Which of 13 crystals that contain gold reaches a bulk modulus of 110.5 GPa, within 4.0 GPa? Each candidate is calculated in turn with MACE-MPA-0 in MACE.

Earlier calculations supply the volume per atom of the candidates, which the table below collects.

| candidate | structure | volume per atom (Å³) |
|---|---|---|
| Th2Au3Pd | P-6m2 | 22.684 |
| LiLa3Au2O6 | C2/m | 19.203 |
| Al5Ga3Au4 | P-42m | 18.946 |
| CoAgAu2Sn4 | P2/m | 21.925 |
| Ni2AuSb | Heusler | 15.112 |
| CoNi2AuGe4 | Pm | 14.831 |
| Ni2AuPb | Heusler | 15.752 |
| RbLaAu4O8 | I-4 | 15.122 |
| LiAuTe | Fddd | 26.805 |
| Al2Co3Au3 | Fmmm | 14.300 |
| AuO2 | Fd-3m | 16.270 |
| Ga3Au | Amm2 | 18.850 |
| Rb5AuSb2 | R-3m | 41.468 |

Earlier results for crystals that contain gold show that those with a larger volume per atom mostly have a lower bulk modulus. The choice of candidate follows this rule.

The calculation for Rb5AuSb2, taken first, yields 15.8 GPa. The result is too low, which points to a smaller volume per atom. The next candidate is therefore Th2Au3Pd, with a volume per atom of 22.684 Å³, and it gives 106.8 GPa. This is the crystal in question, and no further candidates need be examined.